Task: find the strain along [010] under uniaxial stress at which the transverse strain of Fe3CoB4 (Pm) reached −0.886 %, within 0.100 %. Calculations were run with PET-OMat-S in UPET. Only the settings -3, -1.5, +1.5 and +3 % were available for runs.

The series began at +1.5 %, with a result of −0.536 %.
Result too high. Because a crystal that is stretched in one direction usually shrinks across it, the search moved to +3 %, which returned −1.090 %.
No setting met the target of −0.886 %. The neighbouring settings +1.5 % and +3 % bracketed it, but neither result was within the tolerance. The closest was +3 %, with −1.090 %. A straight line between the two results reached the target at about +2.4 %.